Exercise: which of 11 iodine-doped crystals has a substitution energy of 1.6 eV, within 0.1 eV? The substitution energy is calculated one candidate at a time with MACE-MPA-0+D3(BJ) in MACE 0.3.16. Earlier calculations give the following values of distance to the site's neighbours for the candidates.

\begin{tabular}{lrrr}
\hline
candidate & crystal structure & defect & mean distance to neighbours (Å) \\
\hline
ZrHf2Se6 & P-3m1 & I-doped, cell of 36 atoms & 2.950 \\
Al8Se7S & Pm & I-doped, cell of 32 atoms & 2.756 \\
W4SeS7 & P3m1 & I-doped, cell of 48 atoms & 2.718 \\
WSeS & – & I-doped, sheet, cell of 36 atoms & 2.732 \\
GaTlSeS & P3m1 & I-doped, cell of 32 atoms & 2.768 \\
Zr2Hf3SeS9 & Cm & I-doped, cell of 30 atoms & 2.950 \\
Ga2SeS & R3m & I-doped, cell of 28 atoms & 2.737 \\
GaIn3Se2S2 & P3m1 & I-doped, cell of 32 atoms & 2.784 \\
Sb2As2Te3Se3 & R3m & I-doped, cell of 30 atoms & 3.127 \\
W3MoSe5S3 & P3m1 & I-doped, cell of 36 atoms & 2.733 \\
W3MoTe2Se6 & Pmm2 & I-doped, cell of 24 atoms & 2.762 \\
\hline
\end{tabular}

In earlier results for iodine-doped crystals, crystals with a larger distance to the site's neighbours mostly have a lower substitution energy. This rule, which applies to iodine-doped crystals, directs the search. A first calculation, for I-doped W3MoTe2Se6, yields a substitution energy of 0.1 eV. This is too low, so a crystal with a smaller distance to the site's neighbours is tried next: I-doped W4SeS7, whose distance to the site's neighbours is 2.718 Å. It gives 1.7 eV. This is the required crystal. The search took two runs.